We want the share of Sb replaced by As at which BiSbTe2Se (single layer) has a formation energy of -0.1560 eV/atom, with a tolerance of 0.0030 eV/atom. Each run is a PET-OMAD-S calculation in UPET. The available settings are 0, 33.3, 66.7 and 100 %. Values between them cannot be run.

Run 1 is at 100 % and gives -0.1188 eV/atom. The result of the first run, made at the edge of the range of settings, was above the target. This leaves settings on one side only. Of these, 33.3 % is run next, with the result -0.1553 eV/atom. This is within the tolerance, so the search ends.